Searching crystals of space group I-42d for a target longitudinal speed of sound

This search covers 14 crystals of space group I-42d. The goal is a longitudinal speed of sound of 4.2 km/s, within 0.1 km/s. Each candidate is calculated in turn with r2SCAN in VASP. Below is the mean atomic mass of each candidate, known before the search.

```json
[
  {"candidate": "CdSnAs2", "mean atomic mass (u)": 95},
  {"candidate": "TiCdN2", "mean atomic mass (u)": 47},
  {"candidate": "CdSnSb2", "mean atomic mass (u)": 119},
  {"candidate": "CuPN2", "mean atomic mass (u)": 31},
  {"candidate": "GaCuSe2", "mean atomic mass (u)": 73},
  {"candidate": "MgSnAs2", "mean atomic mass (u)": 73},
  {"candidate": "GeSe2", "mean atomic mass (u)": 77},
  {"candidate": "SiSe2", "mean atomic mass (u)": 62},
  {"candidate": "MgGeAs2", "mean atomic mass (u)": 62},
  {"candidate": "GeS2", "mean atomic mass (u)": 46},
  {"candidate": "InAlSb2", "mean atomic mass (u)": 96},
  {"candidate": "InCuSe2", "mean atomic mass (u)": 84},
  {"candidate": "InAgS2", "mean atomic mass (u)": 72},
  {"candidate": "GaAgTe2", "mean atomic mass (u)": 108}
]
```

The choice of candidate relies on earlier results for crystals of space group I-42d. In those results, the longitudinal speed of sound is mostly lower where the mean atomic mass is higher. The first candidate is CdSnSb2. Its longitudinal speed of sound comes out as 3.5 km/s. The value is too low. The next crystal, GaAgTe2, has a lower mean atomic mass of 108 u. The result is 3.5 km/s. The value falls short of the target. The search moves to a lower mean atomic mass. InAlSb2 has 96 u and gives 4.2 km/s. This matches the target of 4.2 km/s within the tolerance. The search ends with this crystal.